Target maximum zone-centre phonon frequency without LO shift: a search among crystals that contain niobium

Among 12 crystals that contain niobium, we want one whose maximum zone-centre phonon frequency without LO shift is 220.7 cm⁻¹, within 30.0 cm⁻¹. The maximum zone-centre phonon frequency without LO shift is calculated for each candidate in turn, with MACE-MPA-0 in MACE. We already have the mean atomic mass for all candidates, as shown in the table.

```
candidate          mean atomic mass (u)
Nb2WCN2 (P-6m2)                    68.3
Nb3Mo (Cmcm)                       93.7
Li2TaNbO6 (Fm-3m)                  38.4
ScNbSi2 (Pmc2_1)                   48.5
Na2TaNbO6 (R-3)                    41.6
Nb2SeS (P-6m2)                     74.2
NbMnN (I-4m2)                      54.0
Sr2NbSbO6 (I4/m)                   48.6
TaNbV2O8 (C2/m)                    42.0
Nb2PC (P6_3/mmc)                   57.2
Hf3Nb2 (P3m1)                     144.3
NbVCN (Pmm2)                       42.5
```

Earlier work on crystals that contain niobium gives a useful rule of thumb: higher mean atomic mass, mostly lower maximum zone-centre phonon frequency without LO shift. That is what steers the next pick.

The first candidate is TaNbV2O8, and its maximum zone-centre phonon frequency without LO shift comes out at 754.8 cm⁻¹. The result is above target, so a higher mean atomic mass is called for. Nb3Mo has 93.7 u and comes out at 229.7 cm⁻¹. So this is the one, and the search ends here.